# Finding the pressure that gives RbYS2 (R-3m) the right minimum direct gap

This search looks for the pressure that brings the minimum direct gap of RbYS2 (R-3m) to 2.62 eV, to within 0.01 eV, using LDA in SIESTA 5.4.2. Runs are available at 0, 0.5, 1 and 2 GPa and at no other settings.

Starting at 2 GPa, the calculation returns 2.55 eV.

The search began at the edge of the range, where the result turned out too low. That narrowed the options to settings on one side only, and the following run, with 1 GPa, gives 2.60 eV.

A straight line through the last two runs reaches the target at about 0.60 GPa. The nearest available setting is 0.5 GPa, which gives 2.62 eV.

That falls inside the tolerance, which brings the search to a close.

For reference, all of these runs are collected here in the sequence in which they were made.

| pressure (GPa) | minimum direct gap (eV) |
|---|---|
| 2 | 2.55 |
| 1 | 2.60 |
| 0.5 | 2.62 |